# Identifying a crystal with a set electron affinity among sheets that contain sulfur

Among 10 sheets that contain sulfur, we search for one with an electron affinity of 5.32 eV within 0.07 eV. Candidates are computed one by one using PBEsol in CP2K. Prior to these calculations, the geometries were relaxed using PBE+D3(BJ). For each candidate, the band gap from earlier calculations is shown below.

| candidate | form | band gap (eV) |
|---|---|---|
| HfS2 | single layer | 1.2 |
| MoS2 | 2 layers | 1.2 |
| PtSnS4 | single layer | 1.3 |
| HfSnS4 | 2 layers | 0.2 |
| Hf2TiS6 | single layer | 0.5 |
| ZrHfS4 | single layer | 1.0 |
| PtS2 | 2 layers | 0.8 |
| HfSeS | 4 layers | 0.6 |
| W2MoS6 | single layer | 1.9 |
| WMo2S6 | single layer | 1.8 |

Guided by earlier results for sheets that contain sulfur, in which a larger band gap mostly accompanies a smaller electron affinity, the search picks candidates accordingly.

We begin with Hf2TiS6, obtaining 5.75 eV. Since the value is too high, HfSeS is tried next, having a larger band gap of 0.6 eV. It yields 5.28 eV. With this, the crystal sought is found after two runs.